## Matching a desired electron affinity within a set of films that contain arsenic

In this example we ask which of 10 films that contain arsenic has an electron affinity of 4.219 eV, within 0.040 eV. The electron affinity is calculated for one candidate at a time, using PBE in GPAW with local orbitals. It should be mentioned that the crystal structures were taken from an earlier relaxation with PBEsol.

We start from earlier calculations, which provide the band gap of each candidate. The following table summarizes them.

```
candidate         crystal structure                    film  band gap (eV)
Al3Ga2As2P3(010)                 Cm                   5.9 Å          0.368
Ga2SbAs(10-10)                    –  8 Å, As at the surface          0.780
GaInAsN(11-20)                 P3m1                   5.6 Å          0.508
Al3SbAs2(100)                  Imm2                   6.2 Å          0.146
In3SbAs2(11-20)                P3m1                   8.8 Å          0.873
Al2GaAsP2(010)                 Imm2                   5.9 Å          0.276
CdGeAsP(11-20)                  R3m                   8.2 Å          0.471
Cd2AsI(11-20)                   R3m                   9.0 Å          1.222
Ga2AsP(11-20)                   R3m                   5.9 Å          0.296
CdSnAs2(110)                  I-42d                   8.6 Å          0.650
```

It helps to know a trend seen in earlier results for films that contain arsenic: a larger band gap usually comes with a smaller electron affinity. We rely on this trend when picking candidates. To begin with, we calculate Cd2AsI(11-20) and find an electron affinity of 3.872 eV. The result lies below the target. We therefore turn to In3SbAs2(11-20), which has a smaller band gap of 0.873 eV, and obtain 3.771 eV. The result for In3SbAs2(11-20) has moved away from the target, contrary to the rule of thumb. This shows that the band gap is not the only factor that matters. Since the value is too low, the next candidate should have a smaller band gap. We take GaInAsN(11-20) (0.508 eV) and find 4.547 eV. If we draw a straight line through the last two results, we expect the target near a band gap of 0.662 eV. The closest remaining crystal is CdSnAs2(110) (0.650 eV), which yields 4.190 eV. Its value matches the target of 4.219 eV within the tolerance, so this crystal is the one we sought.